At which strain along [0001] under uniaxial stress does the volume per atom of Mo2Te3Se (P3m1) come to 23.63 Å³, within 0.03 Å³? I used rev-vdW-DF2 calculations in VASP 6.6.1 to find out. My runs can be set up at -3, -2, -1 and 0 % and nowhere else.

A first calculation at 0 % gives 24.05 Å³. So far the value is too high. Since stretching a crystal usually gives it more volume, I moved to -1 %, which gives 23.85 Å³. Drawing a straight line through the last two points puts the target at about -2.1 %. At -2 %, the closest available setting, the result is 23.65 Å³. That result lies close enough to the target of 23.63 Å³, and the search stops after three runs.